The task was to identify which of 9 crystals that contain selenium has a band gap of 2.26 eV within 0.05 eV. The band gap was computed successively for individual candidates with PBE in Quantum ESPRESSO 7.5.

The following table gives the formation energy of the candidates, taken from earlier calculations.

```
candidate            formation energy (eV/atom)
MgZn3Se4 (R-3m)                          -0.594
Zn3Te2Se (P3m1)                          -0.517
ZrHfSe4 (I4_1/a)                         -1.068
MgZn3Se4 (P-43m)                         -0.831
Zn4CdSe4S (Imm2)                         -0.698
Cd2SeSO8 (Pm)                            -1.084
MgZn4Cd3Se3S5 (Cm)                       -0.765
Ge2Pb2Te2SeS (Pmm2)                      -0.256
Cd8Te6SeS (Pmm2)                         -0.481
```

Among crystals that contain selenium, a higher formation energy has mostly been found together with a smaller band gap in earlier results, and the selection of candidates was guided accordingly.

1. The first candidate, Ge2Pb2Te2SeS, gives a band gap of 0.27 eV.
2. As the result falls short of the target, we turned to a crystal with a lower formation energy, namely Cd2SeSO8 (-1.084 eV/atom), which yields 2.26 eV.

This crystal thus satisfies the target of 2.26 eV within the tolerance and is the one sought.